For Al6SbAs4P (C222), we look for the share of As replaced by Te that gives a lattice parameter c of 5.751 Å (within 0.005 Å). Calculations with LDA in CP2K will tell us. Runs are possible at 0, 6.25, 12.5 and 25 %, and at no other setting.

We begin with a run at 0 %. It returns 5.676 Å.

The first run sat at the edge of the available settings. Its result was too low, so every remaining candidate lies on one side. We try 12.5 % and get 5.748 Å.

This is within the tolerance, and the search ends. In total we made two runs.